The aim was to find the shear strain between [100] and [010] for which Al5In2As6P (Cm) has a band gap of 1.88 eV, to a tolerance of 0.01 eV. Calculations were carried out with HSE06@PBE in GPAW 26.7.0. The geometries were taken from earlier relaxations performed with r2SCAN. Runs are available at 0, +1.8, +3.6 and +5.4 % and at no other settings.

The search started at 0 %, where the value obtained was 1.92 eV.

An extreme setting was used for the first run, and its value exceeded the target. The remaining candidates therefore all lay to one side of it. Moving to +1.8 % gave 1.88 eV.

With this value inside the tolerance, the search was concluded.